The task is to find, among 14 crystals of space group C2/m that contain sulfur, one whose band gap equals 1.2 eV within 0.1 eV. Calculations with HSE06@PBE in GPAW are done one candidate at a time. The crystal structures had been relaxed beforehand with r2SCAN.

The table gives the mean atomic mass of each candidate. These values are known in advance.

```json
[
  {"candidate": "Ge8Te3Se2S3", "mean atomic mass (u)": 76.12},
  {"candidate": "Cd3Pb9Te6Se4S2", "mean atomic mass (u)": 139.48},
  {"candidate": "Pb4TeSeS2", "mean atomic mass (u)": 137.44},
  {"candidate": "Mg5ZnS6", "mean atomic mass (u)": 31.61},
  {"candidate": "Pb4SeS3", "mean atomic mass (u)": 125.49},
  {"candidate": "Ge4Te2SeS", "mean atomic mass (u)": 82.09},
  {"candidate": "Ga2S3", "mean atomic mass (u)": 47.13},
  {"candidate": "HfSi3S8", "mean atomic mass (u)": 43.27},
  {"candidate": "LaLuS3", "mean atomic mass (u)": 82.01},
  {"candidate": "Mg3Zn2Cd3S8", "mean atomic mass (u)": 49.84},
  {"candidate": "Pb6SeS5", "mean atomic mass (u)": 123.54},
  {"candidate": "ZrHfSn2S8", "mean atomic mass (u)": 63.63},
  {"candidate": "Pb5SeS4", "mean atomic mass (u)": 124.32},
  {"candidate": "Sn2SO5", "mean atomic mass (u)": 43.68}
]
```

Earlier results suggest a rule that holds for crystals of space group C2/m that contain sulfur. Where the mean atomic mass is higher, the band gap is mostly smaller. We follow this rule in choosing candidates.

We begin with Pb4SeS3. The result is 0.8 eV. The result lies below the target. We therefore turn to a crystal with a lower mean atomic mass: Pb6SeS5, at 123.54 u. Its value is 0.8 eV. The value is too low. A lower mean atomic mass is called for, so Ge4Te2SeS comes next (82.09 u). The result is 0.6 eV. The result for Ge4Te2SeS moved away from the target, against the rule of thumb. The mean atomic mass is not all that counts. The search continues. To raise the value, the next candidate is ZrHfSn2S8, with a lower mean atomic mass, namely 63.63 u. Its result is 1.2 eV. With this result the target is met. The search ends here.